Search over pressure for a chosen density of AlNi2Cu4Pt (R-3m)

For AlNi2Cu4Pt (R-3m), the pressure giving a density of 10.669 g/cm³, to within 0.030 g/cm³, was sought through a series of calculations with PBEsol in VASP. Only the settings 0, 3, 6 and 12 GPa were open to calculation.

Starting at 3 GPa, the calculation returned 10.535 g/cm³. The result up to this point was too low. Because pressure raises the density, the setting was changed to 6 GPa. This gave 10.688 g/cm³. The target of 10.669 g/cm³ was thereby met within the tolerance, and the search ended after two runs.